Searching crystals of space group F-43m that contain platinum for a given elastic constant C44

Among 12 crystals of space group F-43m that contain platinum, I looked for one with an elastic constant C44 of 99 GPa to within 3 GPa, running MACE-MPA-0 in MACE on one candidate after the other. The volume per atom of each candidate is already known from earlier calculations:

```
candidate  volume per atom (Å³)
TiAlCuPt                   14.6
LiAgPtSn                   17.2
AuPdPtSn                   17.6
MnGaAgPt                   15.7
ScInPdPt                   17.9
NbAlCuPt                   15.2
ZnGaAgPt                   15.9
GaNiPtRe                   14.3
MnAgPtPb                   18.6
Mn2CuPt                    13.8
ScGaAgPt                   17.1
MnGaNiPt                   13.8
```

For crystals of space group F-43m that contain platinum, earlier results link a larger volume per atom to a lower elastic constant C44 in most cases. This is used to pick the next candidate.

I started with AuPdPtSn and got an elastic constant C44 of 51 GPa.

That is too low, so the next pick has a smaller volume per atom: TiAlCuPt, with 14.6 Å³. It gives 97 GPa.

That matches the target within the tolerance, so the search stops with this crystal.